### Hunting for a particular minimum direct gap among films that contain gallium

Which of 9 films that contain gallium has a minimum direct gap of 3.0 eV, to within 0.1 eV? To find out, the minimum direct gap is calculated for one candidate at a time with r2SCAN in VASP. The table that follows sets out the mean nearest-neighbour distance for each candidate, taken from earlier calculations.

```
candidate           crystal structure    film  mean nearest-neighbour distance (Å)
GaInAsN(11-20)                   P3m1   7.5 Å                                2.073
Al2GaB3N6(10-10)                 P31m  12.8 Å                                1.605
GaCuS2(110)                     I-42d   3.8 Å                                2.213
Al3GaIn2As3P3(010)                 Cm  12.1 Å                                2.400
Al2Ga3As5(100)                  I-4m2   8.0 Å                                2.433
Ga2BAs3(11-20)                   P3m1   3.9 Å                                2.188
GaInSbP(11-20)                   P3m1   8.4 Å                                2.493
Ga2AsN(11-20)                     R3m   3.6 Å                                1.992
AgGaS2(110)                     I-42d   8.0 Å                                2.297
```

Earlier results for films that contain gallium show that those with a larger mean nearest-neighbour distance mostly have a smaller minimum direct gap, which helps to guide the choice.

First up is AgGaS2(110): its minimum direct gap comes out at 2.2 eV.

The last result is too low. Going to a smaller mean nearest-neighbour distance means Ga2AsN(11-20), with 1.992 Å, and its result is 2.6 eV.

A linear estimate from the two latest results places the target at about 1.687 Å in mean nearest-neighbour distance. Al2GaB3N6(10-10), at 1.605 Å, is the closest remaining candidate, giving 3.0 eV.

That settles it: this is the crystal that meets the target of 3.0 eV.